This section determines the pressure for which the density of ZnIn2SnO6 (P-6m2) is 6.865 g/cm³ within 0.009 g/cm³. All runs use PET-OMAD-S in UPET. Runs are available at 0, 1.5, 3 and 4.5 GPa and at no intermediate or further settings.

Starting at 0 GPa, the calculated value is 6.681 g/cm³. Because pressure raises the density, a value that is too low indicates which side to search. The next setting was 3 GPa, and the result was 6.807 g/cm³.

A linear estimate from the last two results gives about 4.4 GPa. The closest setting that can be used is 4.5 GPa, and it gives 6.867 g/cm³. Since this is close enough to 6.865 g/cm³, the search is complete.